I had 12 crystals with the antifluorite structure and wanted one with a density of 2.78 g/cm³, give or take 0.30 g/cm³. Using PBE in VASP 6.6.1, I calculated the density for one candidate after another.

The mean atomic mass is already known for all candidates, as listed here:

```
candidate	mean atomic mass (u)
Hg2Se	160
Si2C	23
Co2F	46
Zn2C	48
Ti2Al	41
W2S	133
K2F	32
Mn2Ni	56
Mg2Sn	56
Ba2Nb	123
Zn2Ir	108
Ag2I	114
```

For crystals with the antifluorite structure, earlier results show a clear tendency: a higher mean atomic mass mostly comes with a higher density. I let this guide the choice. The search opens with Mn2Ni, whose density turns out to be 6.09 g/cm³. Since the value is too high, I chose Si2C, with a mean atomic mass of 23 u, which is lower. The result is 2.94 g/cm³. This is the crystal I was looking for, and the search ends after two runs.